## Finding the biaxial strain in its plane that sets the film height of Sc2TeSe2 (single layer)

At what biaxial strain in its plane does the film height of Sc2TeSe2 (single layer) reach 6.406 Å, to within 0.010 Å? We answer this with calculations using MACE-MPA-0+D3(BJ) in MACE. It should be borne in mind that the computations are limited to 0, +1.2, +2.4 and +3.6 %.

The opening run is made at +1.2 %, and it returns 6.491 Å. The value is above the target. One run alone does not show the direction to move in, so we try 0 % next and obtain 6.570 Å. The straight line through the last pair of points crosses the target at about +2.5 %, so the next run is at +2.4 %, the nearest setting. It yields 6.410 Å. This is within the tolerance, so the search stops here.